## Search over pressure for a target lattice parameter a in Sc7InN8 (P2/m)

We looked for the pressure at which Sc7InN8 (P2/m) has a lattice parameter a of 5.465 Å, to within 0.005 Å, using PBE in VASP. Only the settings 0, 3, 6 and 12 GPa were available for the runs.

A first run was made at 0 GPa and gave 5.564 Å. Because pressure usually shortens the lattice parameters and the last result was too high, the next setting followed directly: 3 GPa. Its run gave 5.536 Å. Drawing a straight line through the last two results put the target near 10.6 GPa. The closest setting we could use was 12 GPa. It gave 5.462 Å. That result met the target of 5.465 Å, and no further runs were made.

The table below lists every run in the order it was carried out.

```
pressure (GPa)	a (Å)
0	5.564
3	5.536
12	5.462
```